**The biaxial strain in the (010) plane required for a target in-plane stress in LaSc3O6 (Imm2)**

We sought the biaxial strain in the (010) plane at which the in-plane stress of LaSc3O6 (Imm2) reaches 3.4 GPa within 0.3 GPa, using r2SCAN calculations in VASP. Calculations are available only at the following settings: -1, -0.5, +0.5 and +1 %.

At -0.5 %, the calculation gives -1.7 GPa.

Because more stretching needs more tensile stress, a value that is too low indicates on which side the target lies. The next run was therefore made at +1 % and yielded 3.3 GPa.

This lies within the tolerance of the target value, and the search therefore stops here.